Thickness of a film with (10-10) faces as a control on the electron affinity of LiGaS2 (P-3m1)

We ask at which thickness of a film with (10-10) faces the electron affinity of LiGaS2 (P-3m1) reaches 4.984 eV, within 0.010 eV, and answer this with calculations using PBEsol in GPAW. Runs are available at 9.2, 12.2, 15.3 and 18.3 Å and at no other settings.

The search starts at 12.2 Å, where the result is 4.882 eV. This is too low, and a single run does not show which way to go, so a second run follows at 9.2 Å. It gives 4.764 eV. The step takes us away from the target, so the next run goes the opposite way, to 15.3 Å, and yields 4.951 eV. We continue in the same direction to 18.3 Å, since the last step did not go far enough. It gives 4.985 eV. With this result inside the tolerance, the search concludes.